### Locating a required substitution energy among phosphorus-doped crystals

Among 13 phosphorus-doped crystals, a crystal with a substitution energy of 7.66 eV, within 0.30 eV, is sought. Candidates are calculated one after another with SevenNet-0, using SevenNet 0.13.0.

Values of the change in volume per atom from earlier calculations are available for all candidates and are collected below.

```
candidate	crystal structure	defect	change in volume (%)
SnSiO4	Cmmm	P-doped, cell of 24 atoms	13.09
VSi3C4	P3m1	P-doped, cell of 32 atoms	3.93
ZrHfSi2O8	I-4	P-doped, cell of 24 atoms	5.76
ScInSiGeO7	P1	P-doped, cell of 33 atoms	3.19
SnO2	rutile	P-doped, +2% biaxial strain in the (001) plane, cell of 24 atoms	2.68
Si3GeSn2	Imm2	P-doped, cell of 30 atoms	0.26
Zr2Sn2Se3S5	Cm	P-doped, cell of 24 atoms	0.14
SrCa4O5	C2/m	P-doped, cell of 30 atoms	5.45
GaAlN2	R3m	P-doped, cell of 28 atoms	5.33
AlHO2	Pa-3	P-doped, cell of 32 atoms	12.27
Na2PdC2	P-3m1	P-doped, cell of 30 atoms	3.87
TiSiC2	P3m1	P-doped, cell of 48 atoms	1.13
Ba2HfTaO6	P4/mmm	P-doped, cell of 30 atoms	5.84
```

For phosphorus-doped crystals, the substitution energy is mostly higher where the change in volume per atom is larger, according to earlier results. This relation informs the selection.

The search starts with P-doped SnO2, for which the calculation gives 5.52 eV. As the value is too low, a candidate with a larger change in volume per atom is selected, namely P-doped SrCa4O5, with 5.45 %. Its result is 6.52 eV. The result lies below the target. Moving to a larger change in volume per atom, the next candidate is P-doped Ba2HfTaO6 (5.84 %), which gives 5.63 eV. Contrary to the rule of thumb, the calculation for P-doped Ba2HfTaO6 moved the result away from the target. The change in volume per atom is thus not all that matters, and further candidates are examined. Since the value falls short of the target, the next candidate should have a larger change in volume per atom. The calculation for P-doped AlHO2, whose change in volume per atom is 12.27 %, gives 7.41 eV. The result matches the target of 7.66 eV within the tolerance, so this crystal is the one sought, found after four runs.